This search looked for a crystal among 8 films that contain hafnium whose ionisation energy came to 3.9 eV within 0.1 eV, calculating each candidate in turn with PBEsol in SIESTA 5.4.2. Before these calculations, all structures had been relaxed using r2SCAN. Before the search, the band gap of each candidate was known from earlier calculations. The values were these.

| candidate | crystal structure | film | band gap (eV) |
|---|---|---|---|
| HfTiO4(001) | C2/m | 19.4 Å | 3.134 |
| ZrHfSe4(010) | P2_1/m | 5.9 Å | 0.607 |
| ZrHfO4(010) | Pc | 15.1 Å | 3.478 |
| Na2HfZnO4(010) | C2/m | 7.8 Å | 1.720 |
| HfO2(010) | Pca2_1 | 15.0 Å | 3.662 |
| Y2HfO5(001) | Cmcm | 5.4 Å | 2.880 |
| HfNbNO3(100) | P2_1 | 14.9 Å | 2.493 |
| BaHfAs2(11-20) | R-3m | 4.0 Å | 0.955 |

Among films that contain hafnium, a larger band gap had mostly gone with a higher ionisation energy in earlier results, and the candidates were chosen accordingly.

1. The search started with HfTiO4(001), for which the result was 6.7 eV.
2. The result exceeded the target, and BaHfAs2(11-20), whose band gap was 0.955 eV, was chosen for its smaller band gap. It gave 3.6 eV.
3. Since the value was below the target, the search moved to a larger band gap with Na2HfZnO4(010), at 1.720 eV, which gave 3.9 eV.

With this result, the crystal that had been sought was found after three runs.